Target: volume per atom of Pt4Te3Se4S (Cm) at 21.28 Å³ ± 0.06 Å³. Variable: biaxial strain in the (001) plane. Method PBE+D3(BJ), program VASP. Runs are available only at 0, +1.2, +2.4 and +3.6 %.

At +1.2 %: 21.66 Å³.

Value so far is too high. Since stretching a crystal usually gives it more volume, the next setting is 0 %, which gives 21.25 Å³.

That meets the tolerance. No further runs needed.

Interpolation between the bracketing runs gives about +0.09 % for 21.28 Å³.